Biaxial strain in its plane as a handle on the mean nearest-neighbour distance of VSnSe4 (single layer)

We look for the biaxial strain in its plane at which VSnSe4 (single layer) has a mean nearest-neighbour distance of 2.5519 Å, within 0.0008 Å, using SevenNet-0 in SevenNet. We can run the calculations at -1.6, -0.8, 0, +0.8 and +1.6 %, and at no other settings.

The first run, at 0 %, gives 2.5599 Å.
The value so far is too high. Since stretching a crystal usually moves its atoms apart, the next run uses -1.6 %, which gives 2.5523 Å.
The result lies within the tolerance, and the search is done after two runs.